To find the pressure giving GaCuSe2 (chalcopyrite) a volume per atom of 20.25 Å³ (tolerance 0.20 Å³), a series of PBEsol calculations was run in the unnamed code. Runs are limited to 0, 0.9, 2.1, 4.5, 9, 15, 22.5 and 30 GPa.

Run 1 at 0 GPa gives 21.47 Å³. So far the value is too high. It is known that pressure lowers the volume per atom. The next setting is therefore 2.1 GPa, which gives 20.88 Å³. A straight line through the last two points meets the target at about 4.34 GPa, so the next run is at 4.5 GPa, the nearest available setting. It gives 20.31 Å³. The result is within the tolerance, so no further runs are needed. Total: three runs.